### Worked example: choosing from crystals of space group R3m by density of states near the Fermi level

We are given 9 crystals of space group R3m and wish to find one whose density of states near the Fermi level lies within 0.01 states/eV per atom of 0.13 states/eV per atom. The density of states near the Fermi level is computed for a single candidate at a time, with optB88-vdW in VASP 6.6.1. Before these calculations were made, each structure was relaxed using LDA.

The known mean atomic masses of the candidates are these.

```
candidate    mean atomic mass (u)
SiSn2C                         69
SnPbSb2                       142
SnPbBi2                       186
SiPb2C                        114
Nb3Ge2Sn2C3                    70
Ge2Sn2Pb3C3                   104
SiGe2C                         46
Si3Ge2Sn2C3                    50
Hf3Ge2Sn2C3                    95
```

Earlier results for crystals of space group R3m show that those with a higher mean atomic mass mostly have a higher density of states near the Fermi level. We use this to guide the choice.

Starting with SiPb2C, the calculation gives 0.32 states/eV per atom. That is too high, so we turn to a crystal with a lower mean atomic mass: Nb3Ge2Sn2C3, whose mean atomic mass is 70 u. It gives 0.69 states/eV per atom. With Nb3Ge2Sn2C3 the value has moved the wrong way, which shows that the mean atomic mass is not the only factor. We carry on with the search. To bring the value down, we move to Si3Ge2Sn2C3, whose mean atomic mass of 50 u is lower. Its result is 0.17 states/eV per atom. The straight line through the last pair of results reaches the target at a mean atomic mass of about 48 u. We therefore take SiGe2C, whose mean atomic mass is 46 u, and find 0.13 states/eV per atom. This is the crystal we were looking for, so the search ends here.